### Target formation energy within crystals of four elements: candidate search

From 13 crystals of four elements, a crystal with a formation energy of -2.0265 eV/atom, within 0.1000 eV/atom, is to be found. Candidates are calculated singly with LDA in Quantum ESPRESSO 7.5.

Earlier calculations give the following values of volume per atom for the candidates.

| candidate | structure | volume per atom (Å³) |
|---|---|---|
| Ga2FeMoGe2 | P-4m2 | 15.13 |
| Al2GaInO6 | Cm | 10.09 |
| Ti3V2CN4 | R-3m | 8.82 |
| GaSb2AsP2 | P3m1 | 26.28 |
| ZrHfAlN3 | P3m1 | 10.35 |
| YScAlN3 | P3m1 | 10.98 |
| Mg2HfTiO6 | Fm-3m | 11.81 |
| HfTiNbN3 | P3m1 | 10.21 |
| Rb2In2Br3F3 | R3m | 24.77 |
| Y6GaPbB2 | P4/mmm | 23.48 |
| Ti3Al6CuPt2 | Imm2 | 14.45 |
| Os2P2NCl | Pc | 13.48 |
| ZrTiSiGe | Pm | 16.11 |

The choice is guided by a trend seen in earlier results for crystals of four elements: the volume per atom and the formation energy mostly rise together.

1. ZrHfAlN3 is calculated first, giving -1.9221 eV/atom.
2. Too high. A smaller volume per atom is chosen next, that of Al2GaInO6 (10.09 Å³), which yields -2.6292 eV/atom.
3. Too low. A larger volume per atom is chosen next, that of HfTiNbN3 (10.21 Å³), which yields -1.9283 eV/atom.

With three runs made in total, this crystal is identified as the one sought.